A target surface energy among films with (10-10) faces

Search among 12 films with (10-10) faces for one with a surface energy of 0.5 J/m², with a tolerance of 0.1 J/m². The surface energy of each candidate is calculated in turn, with EAM in LAMMPS.

Earlier calculations already give the mean nearest-neighbour distance of every candidate, listed below.

```
candidate,crystal structure,film,mean nearest-neighbour distance (Å)
Pd(10-10),P6_3/mmc,7.1 Å,2.68
Fe3Co3NiPd2(10-10),P31m,15.4 Å,2.50
TaCu(10-10),R-3m,4.0 Å,2.59
Ti(10-10),hcp,7.6 Å,2.88
NiPt(10-10),R-3m,5.4 Å,2.51
Co(10-10),hcp,8.6 Å,2.46
TaW6(10-10),R-3,6.8 Å,2.70
AuPd(10-10),R-3m,4.9 Å,2.66
Cu5W(10-10),P6_322,11.6 Å,2.49
Mg5Au(10-10),R32,4.6 Å,2.96
FeNi(10-10),R-3m,5.8 Å,2.45
Mg5Pb(10-10),P-62m,4.8 Å,3.19
```

Among films with (10-10) faces, a larger mean nearest-neighbour distance has mostly gone with a lower surface energy in earlier results, so the choice is made with that in mind.

TaW6(10-10) is calculated first and gives 2.7 J/m². The result lies above the target, so the search moves to a larger mean nearest-neighbour distance. Mg5Pb(10-10), at 3.19 Å, gives 0.5 J/m². This is the crystal we were looking for, so the search stops here.